The strain along [11-20] under uniaxial stress giving a band gap of 1.126 eV ± 0.003 eV for W4Se7S (P3m1) is sought. Runs are made with GFN1-xTB in tblite. Runs are possible only at the following settings: -3, -2, -1 and 0 %.

Starting at 0 %, a value of 1.134 eV is found. Since the first run, at the outermost setting, came out too high, the search is confined to the settings on one side of it. The next run, at −2 %, gave 1.119 eV. A straight line through the last two runs reaches the target at about −1.1 %. The nearest available setting, −1 %, gives 1.126 eV. The result lies within the tolerance of the target, so the search was ended after three runs.